The question is which biaxial strain in the plane normal to [001] brings the shortest interatomic distance of Na2S (antifluorite) to 2.886 Å, within 0.003 Å. It is answered with PBE in the unnamed plane-wave code. Values are available at -2.5, -1.5, -1, -0.5, 0, +0.5, +1, +1.5, +2.5 and +3 %. Other settings have no entries.

At 0 %, the first run gives 2.844 Å. The current value is too low. The next setting is +0.5 %, because stretching a crystal usually moves its atoms apart. The result is 2.851 Å.

A linear estimate from the last two runs gives about +3.00 %. We run at the nearest setting, +3 %, and get 2.887 Å. The target is met within the tolerance. The search ends after three runs.